# Selection by formation energy within a set of crystals of three elements

To determine which of 13 crystals of three elements has a formation energy of -2.53 eV/atom (tolerance 0.09 eV/atom), successive MACE-MPA-0+D3(BJ) calculations were performed in MACE, one candidate at a time.

Earlier calculations provide the volume per atom of each candidate. These are collected in the following table.

| candidate | structure | volume per atom (Å³) |
|---|---|---|
| InAgI4 | P2/m | 33.983 |
| Rb6Br4O | R-3c | 36.898 |
| SrZrO3 | I4/mcm | 14.159 |
| ZnSnO2 | P2_1/m | 14.475 |
| Sr2TeSe | R-3m | 33.001 |
| SiGeO4 | C2 | 15.489 |
| Ga2SeS | P3m1 | 23.384 |
| TiSnO4 | I4_1md | 11.441 |
| BiSbI6 | P312 | 41.621 |
| WTeSe | P6_3mc | 22.418 |
| YSc2N3 | Immm | 12.387 |
| Na2SeO3 | P321 | 14.147 |
| As2TeS2 | I4_1md | 26.284 |

In previous work on crystals of three elements, crystals with a larger volume per atom were found for the most part to have a higher formation energy. This observation informed the order in which candidates were examined.

1. The first candidate, SiGeO4, gave a formation energy of -2.38 eV/atom.
2. With the result above the target, the search moved to Na2SeO3, whose volume per atom is smaller at 14.147 Å³, and obtained -1.63 eV/atom.
3. Na2SeO3 did not follow the expected trend and moved the result away from the target. Since the volume per atom evidently does not account for everything, further candidates were calculated. With the result above the target, the search moved to TiSnO4, whose volume per atom is smaller at 11.441 Å³, and obtained -2.54 eV/atom.

As the value lies within the tolerance, this is the crystal sought, found after three runs.